Exercise: which of 8 crystals of space group P2/c that contain oxygen has a band gap of 6.116 eV, within 0.040 eV? The band gap is calculated with PBE0@PBE in GPAW 26.7.0, one candidate at a time. All crystal structures had first been relaxed with PBE. The mean atomic mass of each candidate is already known:

| candidate | mean atomic mass (u) |
|---|---|
| YNbO4 | 40.97 |
| LuTaO4 | 69.99 |
| ZrSiO4 | 30.55 |
| YTaO4 | 55.64 |
| NbInO4 | 45.29 |
| ZnWO4 | 52.20 |
| LuNbO4 | 55.31 |
| LaTaO4 | 63.98 |

Earlier results for crystals of space group P2/c that contain oxygen show mean atomic mass and band gap mostly rising together: a higher mean atomic mass, a larger band gap. The next candidate is chosen accordingly. Calculating NbInO4 first yields a band gap of 5.662 eV. Too low, so the next pick has a higher mean atomic mass: YTaO4, 55.64 u, giving 6.654 eV. A linear estimate places the target at about 50.03 u in mean atomic mass. Of the remaining crystals, ZnWO4 (52.20 u) is nearest. Result: 5.347 eV. Linear estimate from the last two results: a mean atomic mass of about 54.22 u. The closest remaining candidate is LuNbO4, at 55.31 u. It gives 6.143 eV. This is the one looked for. It agrees with 6.116 eV within the tolerance.